Sheets that contain selenium selected by electron affinity

Which of 10 sheets that contain selenium has an electron affinity of 5.3 eV, to within 0.1 eV? The electron affinity is obtained candidate by candidate from LDA calculations in VASP 6.6.1. Before these calculations, the structures had been relaxed using rVV10.

The band gap of every candidate is known from earlier calculations and is given in the following table.

| candidate | form | band gap (eV) |
|---|---|---|
| Sc2Ge2Se5 | 2 layers | 0.8 |
| Ge2SeS | single layer | 1.4 |
| GeSnSb4Se8 | 2 layers | 0.2 |
| Sb2Se3 | single layer | 0.7 |
| PbAs2Te2Se2 | 2 layers | 0.4 |
| Bi4Se3S3 | single layer | 1.0 |
| GeSe | 4 layers | 0.9 |
| HfIn2Se3 | 2 layers | 0.2 |
| WSe2 | single layer | 1.5 |
| MoSe2 | single layer | 1.4 |

Among sheets that contain selenium, a larger band gap has in earlier results mostly gone together with a smaller electron affinity, and the selection follows this relation.

For the first candidate, Ge2SeS, the calculation gives 3.6 eV.

A result below the target calls for a crystal with a smaller band gap. The next candidate, GeSnSb4Se8 (0.2 eV), gives 5.3 eV.

This crystal is therefore the one sought, and the search ends.